Among 14 crystals of space group Imm2, one with a mean nearest-neighbour distance of 1.83 Å, within 0.03 Å, was sought. Each candidate was calculated in turn with PET-OMat-S in UPET. Each candidate's mean atomic mass was known beforehand, as listed here.

| candidate | mean atomic mass (u) |
|---|---|
| NbNiPt | 115.56 |
| YNbO4 | 40.97 |
| TiGeO4 | 30.75 |
| Al4GaAs5 | 55.23 |
| AlCuPt | 95.20 |
| Al4W4Bi3Sb | 132.67 |
| Si5Sn | 43.19 |
| MgCdHg3S5 | 89.88 |
| TaNbAl2O8 | 37.98 |
| GaSb2AsP2 | 75.02 |
| Hf2CoNi2Si4 | 71.74 |
| Zn2HgTe3 | 119.02 |
| Ta5CrC3N3 | 86.23 |
| Ga3SbAsP | 72.80 |

Among crystals of space group Imm2, a higher mean atomic mass mostly went with a larger mean nearest-neighbour distance in earlier results, and the search made use of this.

The first candidate was AlCuPt, with a mean nearest-neighbour distance of 2.62 Å. Since the value was too high, TaNbAl2O8 was calculated next, as its mean atomic mass of 37.98 u was lower. The result was 1.92 Å. Being too high, this pointed to a crystal with a lower mean atomic mass. The choice was TiGeO4, with 30.75 u, and it gave 1.82 Å. This crystal satisfied the target within the tolerance, and no further candidates were checked.